Which of the crystals that contain titanium has the wanted formation energy

Among 14 crystals that contain titanium, we look for a formation energy of −2.090 eV/atom, within 0.100 eV/atom. Calculations with MACE-MPA-0 in MACE handle one candidate at a time. The mean nearest-neighbour distance of every candidate is known from previous calculations. Here they are.

```
candidate     structure  mean nearest-neighbour distance (Å)
TiVWGe6              P2                                2.628
HfTi3N4           P-6m2                                2.145
ZrHf2TiSe8         C222                                2.598
Ti4NiIr5         P4/mmm                                2.631
BaSrHfTiO6       P4/mmm                                2.171
TiNbMo2N4            Cm                                2.095
HfTi2CN2         I4/mmm                                2.146
TiP             WC type                                2.514
Sc2TiSiO7            Cm                                1.792
Ti3Al4Co3Cu2       C222                                2.556
Ti3CrMo2N6          P-6                                1.984
TiTa2Ru3         P4/mmm                                2.704
TiZn2SnO6          C2/m                                1.961
TiAl2RuW           I4mm                                2.645
```

For crystals that contain titanium, the mean nearest-neighbour distance and the formation energy tend to rise together. Earlier results show that a larger mean nearest-neighbour distance mostly means a higher formation energy. The search follows that hint.

The first candidate is TiAl2RuW. Its formation energy comes out at −0.419 eV/atom.

That is too high, so the next candidate should have a smaller mean nearest-neighbour distance. The choice is HfTi2CN2, whose mean nearest-neighbour distance is 2.146 Å. It gives −1.493 eV/atom.

Drawing a straight line through the last two results suggests a mean nearest-neighbour distance of about 1.869 Å. Next is Sc2TiSiO7, which comes nearest with 1.792 Å. It returns −3.387 eV/atom.

A linear estimate from the last two results points to a mean nearest-neighbour distance near 2.034 Å. The closest remaining candidate is Ti3CrMo2N6, with 1.984 Å. Its result is −0.794 eV/atom.

A straight line through the last two results puts the target at a mean nearest-neighbour distance of about 1.888 Å. Of the candidates left, TiZn2SnO6 comes nearest, at 1.961 Å. It gives −2.081 eV/atom.

It lies within the tolerance, so this is the crystal that was sought. The search took five runs.